Among 10 crystals that contain lead, we want the one that reaches an effective hole mass of 0.79 mₑ, within 0.08 mₑ. We compute the effective hole mass with PBEsol in Quantum ESPRESSO, one crystal after another. We know the band gap of every candidate from earlier calculations. The table shows them.

```
candidate,structure,band gap (eV)
SnPb3F8,Pm-3m,3.5
Cs2Pb2Br5Cl,Fmm2,1.7
ZrHfSn2Pb4O12,Amm2,2.3
ZnPbS2,Pmmn,0.3
SrZrTiPbO6,Pmm2,2.3
RbPbI2Br,P4/mmm,1.2
SrPbO2,Pma2,1.2
CdPbSe2,P-4m2,0.7
CaLi4Ta4PbO14,Cmmm,2.1
CaPbF4,R-3m,4.5
```

Here the band gap helps us. For crystals that contain lead, earlier results show that a larger band gap mostly means a larger effective hole mass, so we pick candidates accordingly. First up is RbPbI2Br. It comes out at 0.12 mₑ. That lands too low. We choose Cs2Pb2Br5Cl, which has a larger band gap of 1.7 eV, and get 0.22 mₑ. The linear estimate from our last two results points to a band gap of about 4.5 eV. We take CaPbF4, nearest at 4.5 eV, and get 4.65 mₑ. A straight line through the last two results aims at a band gap near 2.1 eV. So we run CaLi4Ta4PbO14, whose band gap of 2.1 eV is the closest left, and get 1.03 mₑ. Here the search comes up empty. The rule and the data so far tell us to look for a band gap between 1.7 eV and 2.1 eV. We go through the remaining candidates, and none of them lies there. Of all the results, the value for CaLi4Ta4PbO14, 1.03 mₑ, comes nearest.